We look among 10 crystals of space group P1 for one with a band gap of 1.961 eV, within 0.100 eV. The band gap is calculated with PBEsol in Quantum ESPRESSO, one candidate after another. The following table gives the formation energy for each candidate. All values come from earlier calculations.

```
candidate      formation energy (eV/atom)
ScAl4GaIn2O12                     -2.6061
Cd12TeSeS10                       -0.5883
La2YScBe4O10                      -3.1621
K8TiPbO8                          -1.7251
Ba2PbAs2O8                        -1.9722
Zn4SiGe2SnN8                      -0.4027
MgZn2CdO4                         -1.6073
TiSi2GeN4O2                       -1.4906
Mg2Zn5CdO8                        -1.7053
LiMg2Ag3C4O12                     -1.5078
```

Earlier results for crystals of space group P1 show that those with a higher formation energy mostly have a smaller band gap. We use this to guide the choice among the candidates.

Starting with MgZn2CdO4, we obtain a band gap of 0.746 eV. Too low. Following the rule of thumb, we move to a lower formation energy and calculate ScAl4GaIn2O12 (-2.6061 eV/atom), which gives 3.138 eV. A straight line through the last two results puts the target at a formation energy of about -2.1146 eV/atom. Of the candidates left, Ba2PbAs2O8 comes nearest, at -1.9722 eV/atom, and it gives 3.514 eV. With Ba2PbAs2O8 the value moves away from the target, which shows that the formation energy is not the only factor. We carry on with the search. To bring the value down, the next candidate is Mg2Zn5CdO8, with a higher formation energy, namely -1.7053 eV/atom. Its result is 1.018 eV. A linear estimate based on the last two points places the target at a formation energy of roughly -1.8061 eV/atom. We therefore calculate K8TiPbO8, whose formation energy of -1.7251 eV/atom is closest, and obtain 1.965 eV. This is close enough to the target of 1.961 eV, so this is the crystal we set out to find.